**Which strain along [100] under uniaxial stress gives MgSiO3 (Pnma) the minimum direct gap we want**

We want the strain along [100] under uniaxial stress at which MgSiO3 (Pnma) has a minimum direct gap of 7.38 eV, give or take 0.02 eV. I used mBJ in VASP to find it. The geometries come from an earlier relaxation with PBEsol. That is not the method behind the values here. I can only run it at -0.75, 0, +0.75 and +1.5 %.

The first run, at +0.75 %, gives 7.25 eV. That is too low. One run doesn't show which way to go, so I made a second one at +1.5 %. It gives 7.16 eV.

A straight line through the last two runs reaches the target at about -0.33 %. The nearest available setting is 0 %, which gives 7.33 eV. Drawing a straight line through the last two points puts the target near -0.44 %. The nearest setting I can use is -0.75 %. It gives 7.41 eV. So there is no setting that works. 7.38 eV lies between what -0.75 % and 0 % give, and they are adjacent. Both results are outside the tolerance. Of the two, -0.75 % is closer at 7.41 eV. A straight-line estimate gives about -0.47 % for the target.